Among 9 crystals that contain palladium, we look for a density of states near the Fermi level of 0.47 states/eV per atom, within 0.01 states/eV per atom. Calculations with vdW-DF3-opt2 in Quantum ESPRESSO handle one candidate at a time. These calculations start from structures relaxed with r2SCAN.

The following table lists the known mean atomic mass of each candidate:

| candidate | structure | mean atomic mass (u) |
|---|---|---|
| ScPdSi | P-62m | 59.8 |
| SrPdS2O | Cmcm | 54.8 |
| BaPdS2O | Cmcm | 64.8 |
| CuPd | CsCl type | 85.0 |
| CaPdS2O | Cmcm | 45.3 |
| ZrPdSi | P-62m | 75.2 |
| TaPdSi | P-62m | 105.2 |
| Pd4Mo | I4/m | 104.3 |
| ZnPdO2 | R-3m | 50.9 |

Earlier results for crystals that contain palladium show a pattern. Those with a higher mean atomic mass mostly have a higher density of states near the Fermi level. That helps steer the search.

We start with TaPdSi. The calculation gives 0.80 states/eV per atom.

That is too high, so the next candidate should have a lower mean atomic mass. The choice is BaPdS2O, whose mean atomic mass is 64.8 u. It gives 0.49 states/eV per atom.

The last two results define a straight line. It reaches the target at a mean atomic mass of roughly 62.2 u. ScPdSi, at 59.8 u, is the nearest candidate left, and it gives 0.57 states/eV per atom.

With ScPdSi, the value went the wrong way. The mean atomic mass clearly does not tell the whole story. We continue. Since the result exceeds the target, the search turns to CaPdS2O, whose mean atomic mass is lower, at 45.3 u. Its result is 0.48 states/eV per atom.

That result is close enough to the target of 0.47 states/eV per atom. The search ends with this crystal.